Among 15 crystals of space group C2, the aim was to find one whose mean nearest-neighbour distance is 1.73 Å, give or take 0.03 Å. Each candidate was calculated in turn with PBEsol, using VASP.

The mean atomic mass of every candidate is already known and is listed below.

```
candidate	mean atomic mass (u)
Fe2Se2S	60.34
BaCa3Pd2O6	47.20
SiGeSn2O8	38.84
B5Sb2AsN2	40.05
V2MnCuSe7	70.29
TiGe4SnO12	36.06
Si3Ge5Sn2	68.48
Al2Ag2Se3S	67.33
AlGaAsP	50.65
Y4TaNb2SbO16	45.84
Li4SiCS6	21.68
Nb2VCN2	46.13
SiGe2S6	40.63
KInP2O7	29.81
Co6AsP	57.44
```

Within crystals of space group C2, earlier results point to a larger mean nearest-neighbour distance for those with a higher mean atomic mass in most cases, so I used that as a guide.

I started with Co6AsP, which came out at 2.23 Å. Too high, so I moved to a crystal with a lower mean atomic mass, namely KInP2O7 (29.81 u), which gave 1.70 Å. So this is the crystal in question, and the search ended after two runs.